Our target is a formation energy of -2.81 eV/atom, within 0.09 eV/atom, among 12 crystals that contain zinc. Candidates are calculated one at a time with MACE-MPA-0 in MACE.

The volume per atom of each candidate is known from earlier calculations and is listed below.

```json
[
  {"candidate": "Zn2Al3GaO8", "structure": "R-3m", "volume per atom (Å³)": 10.03},
  {"candidate": "ZnHg2Se3", "structure": "P3m1", "volume per atom (Å³)": 28.44},
  {"candidate": "ZnAl2O4", "structure": "spinel", "volume per atom (Å³)": 9.77},
  {"candidate": "MgZnO2", "structure": "Pmmm", "volume per atom (Å³)": 9.93},
  {"candidate": "ZnSiS3", "structure": "R3c", "volume per atom (Å³)": 17.44},
  {"candidate": "ZnHgAsBr", "structure": "R3m", "volume per atom (Å³)": 30.70},
  {"candidate": "Zn6CdTe5Se2", "structure": "R3m", "volume per atom (Å³)": 28.97},
  {"candidate": "ZnGa4CdO8", "structure": "F-43m", "volume per atom (Å³)": 11.35},
  {"candidate": "ZnCdSi2O6", "structure": "R3", "volume per atom (Å³)": 10.72},
  {"candidate": "Mg3ZnTeS3", "structure": "Amm2", "volume per atom (Å³)": 24.93},
  {"candidate": "V4ZnC3", "structure": "P6_3/mmc", "volume per atom (Å³)": 10.53},
  {"candidate": "ZnSnO3", "structure": "Cm", "volume per atom (Å³)": 13.11}
]
```

In earlier results for crystals that contain zinc, candidates with a larger volume per atom mostly also had a higher formation energy, so we let the volume per atom steer the search. First in line is Zn2Al3GaO8. Its formation energy is -2.56 eV/atom. The value lies above the target, so we move to ZnAl2O4, whose smaller volume per atom of 9.77 Å³ should help. It gives -2.78 eV/atom. This is close enough to -2.81 eV/atom to satisfy the tolerance, and we take this crystal as the result.